Among 12 crystals of space group P3m1, one was sought with a bulk modulus of 42.2 GPa, within 4.0 GPa. The SevenNet-l3i5+D3(BJ) calculations, run in SevenNet, took one candidate at a time. Earlier calculations had already given the volume per atom of each candidate, as listed below.

```
candidate,volume per atom (Å³)
GaInP2,22.8
HfSeS,23.0
GaInAs2,25.7
Al2Ga6TeSe7,25.3
GaInSb2,31.7
TiSnSe3S,22.6
Al4BiAs3,24.8
CaPb2I6,41.1
AlCuNCl,13.7
Ga4Se3S,23.9
Al4TeSeS2,24.8
GaInN2,13.6
```

Among crystals of space group P3m1, a larger volume per atom had mostly gone together with a lower bulk modulus in earlier results. The search made use of this. First came AlCuNCl, and its bulk modulus turned out to be 128.3 GPa. That was too high, so the next candidate had a larger volume per atom: GaInSb2, with 31.7 Å³. It gave 39.8 GPa. That was close enough to 42.2 GPa, so this crystal was the one the search had been looking for. It took two runs.